We ask what share of Cl replaced by Br brings the effective hole mass of CsMgCl3 (R-3m) to 1.30 mₑ, allowing a deviation of 0.02 mₑ. The answer is sought through calculations with r2SCAN in VASP 6.6.1. The search is confined to the settings 11.1, 55.6, 77.8 and 100 %, since these are the only ones at which a run can be made.

We begin at 55.6 %, where the calculation gives 1.37 mₑ. The result exceeds the target. With only one run it is not yet known which way the setting should change, so a second run follows at 11.1 %, and it yields 1.65 mₑ.

Going the other way, since the last step led away from the target, we try 77.8 % and obtain 1.34 mₑ. The direction was right but the step too small, so the next run is made further on, at 100 %, and gives 1.29 mₑ. This meets the target 1.30 mₑ within the tolerance, which concludes the search after four runs.